Which biaxial strain in the (0001) plane puts the density of ZnTe (wurtzite) at 5.598 g/cm³, within 0.020 g/cm³? Calculations with PBEsol in VASP settle it. Runs are only available at -1.5, 0, +1.5 and +3 %.

I started at 0 % and got 5.732 g/cm³.

The value is too high, and since stretching a crystal usually lowers its density, the next run uses +3 %. It gives 5.489 g/cm³.

The last two runs, joined by a straight line, put the target near +1.7 %. The closest available, +1.5 %, gives 5.609 g/cm³.

That is close enough, so the search stops after three runs.